**Target maximum zone-centre phonon frequency without LO shift among crystals that contain carbon**

Which of 11 crystals that contain carbon has a maximum zone-centre phonon frequency without LO shift of 496 cm⁻¹, to within 20 cm⁻¹? Calculations with PET-MAD-S 1.6 in UPET, one candidate at a time, answer this. The following table lists the candidates together with their mean atomic mass, known beforehand.

```
candidate            mean atomic mass (u)
TiWCO (R3m)                          64.9
La3Sc3In2C2 (P-4m2)                  80.5
Ge2Sn9C (P3m1)                      102.1
SiSnC3 (R3m)                         36.6
TiMoCN (R3m)                         42.5
Ge4Pb7C3 (R3m)                      126.9
Nb2SnC (P6_3/mmc)                    79.1
HfTiCN (P3m1)                        63.1
HfSi2C3 (P3m1)                       45.1
Ag6SeC (P-6m2)                       92.3
Al4SnC2 (R3m)                        35.8
```

Among crystals that contain carbon, a higher mean atomic mass has mostly gone with a lower maximum zone-centre phonon frequency without LO shift in earlier results. We use this to choose the next candidate.

A first calculation, for HfTiCN, yields a maximum zone-centre phonon frequency without LO shift of 727 cm⁻¹. This is above the target, so we move to a crystal with a higher mean atomic mass, namely Ag6SeC (92.3 u), which gives 511 cm⁻¹. This is the crystal in question, found after two runs.